# Tl9Sb2AsS9 (P3m1): setting the band gap by biaxial strain in the (11-20) plane

The goal is the biaxial strain in the (11-20) plane at which Tl9Sb2AsS9 (P3m1) has a band gap of 1.669 eV, to within 0.007 eV. Runs use RPBE in GPAW 26.7.0. The crystal structures were relaxed beforehand with PBE. Only the settings 0, +1, +2 and +3 % are available for runs.

At 0 %, the calculation gives 1.607 eV. Since the first run already sat at the end of the range and fell short of the target, only settings on one side are left. Next is +2 %: 1.681 eV. With the target between 0 % and +2 %, +1 % is the next setting. The result is 1.647 eV. Between +1 % and +2 % there is no further setting, and the target 1.669 eV lies between their results. Neither is within the tolerance. The closest result is 1.681 eV, from +2 %. Interpolating linearly, the target would be met at about +1.6 %.